Which of 12 crystals that contain vanadium has a Debye temperature of 337.5 K, within 20.0 K? The search answers this by calculating one candidate at a time with r2SCAN in the unnamed plane-wave code. For each candidate, the mean nearest-neighbour distance is already known from previous calculations. The table collects these values.

| candidate | mean nearest-neighbour distance (Å) |
|---|---|
| VNi2 (Immm) | 2.49 |
| TaVB4 (Pmma) | 1.94 |
| VW3N4 (P-6m2) | 2.15 |
| Lu2VAsO8 (I-4m2) | 1.79 |
| V4Fe4BiSb3 (P-43m) | 2.49 |
| ZrVWC2 (R3m) | 2.13 |
| VFeBi (half-Heusler) | 2.55 |
| V7Cu (I4/mmm) | 2.53 |
| VPt3 (Cu3Au type) | 2.76 |
| HfNbV2N4 (P-6m2) | 2.12 |
| Li2NbVO6 (R-3) | 1.91 |
| VB2 (P6/mmm) | 1.91 |

For crystals that contain vanadium, earlier results link mean nearest-neighbour distance and Debye temperature. A higher value of one mostly comes with a lower value of the other. The choice of candidates follows this. A first calculation for VB2 yields a Debye temperature of 1163.8 K. The result is too high. So the search turns to a larger mean nearest-neighbour distance. The choice is VPt3, at 2.76 Å. Its result is 349.1 K. The result matches the target of 337.5 K within the tolerance. The search ends with this crystal.